Calculations with PBEsol in VASP 6.6.1 are used to find a suitable biaxial strain in its plane for CrCl3 (single layer). The target is a band gap of 1.715 eV. The tolerance is 0.008 eV. Calculations are restricted to the settings 0, +1, +2 and +3 %.

Run one uses 0 %. It yields 1.766 eV.

The first run used the setting at one end of the range, and its value is too high. Only settings on one side of it remain. The next run uses +1 %. It gives 1.720 eV. This meets the tolerance. The workflow ends the search.